Using SIESTA with PW91, I determine which of 9 crystals that contain thallium has a minimum direct gap of 1.369 eV, to within 0.080 eV, by calculating one candidate after another. All structures used here had first been relaxed with PBE. The table lists the known mean atomic mass of each candidate.

```
candidate,structure,mean atomic mass (u)
Cs2TlBiBr6,Fm-3m,116
Cs2TlBiCl6,Fm-3m,89
TiTl2As2S6,P-3,73
NbTl3Se4,I-43m,128
Cs2TlBiI6,Fm-3m,144
GaTlTeSe,P4/mbm,120
V2Tl4O7,P-3m1,79
Tl3SbTe3,R3m,160
Cs2TlBiF6,Fm-3m,79
```

Earlier results for crystals that contain thallium show that those with a higher mean atomic mass mostly have a smaller minimum direct gap. I use this to guide the choice of the next candidate.

1. My first calculation is for NbTl3Se4. It gives 2.136 eV.
2. The value is above the target. I move to Tl3SbTe3, whose mean atomic mass is higher (160 u), and obtain 0.687 eV.
3. A straight line through the last two results puts the target at a mean atomic mass of about 145 u. Among the remaining candidates, Cs2TlBiI6 comes nearest (144 u). It gives 1.381 eV.

The result is close enough to 1.369 eV, so this crystal is my answer.